Mean nearest-neighbour distance of SrPb3 (Cu3Au type) as a function of biaxial strain in the (111) plane

This search varies the biaxial strain in the (111) plane for SrPb3 (Cu3Au type). The target is a mean nearest-neighbour distance of 3.4883 Å, give or take 0.0005 Å. The calculations use PBEsol in GPAW. The runs are limited to 0, +1, +2 and +3 %.

The search begins with a run at 0 %, which gives 3.4910 Å.

The first run at an extreme setting gave a value that was too high. This leaves settings on one side only. We therefore try +1 %. The result is 3.4882 Å.

This is within the tolerance of the target, 3.4883 Å. The search ends here, after two runs.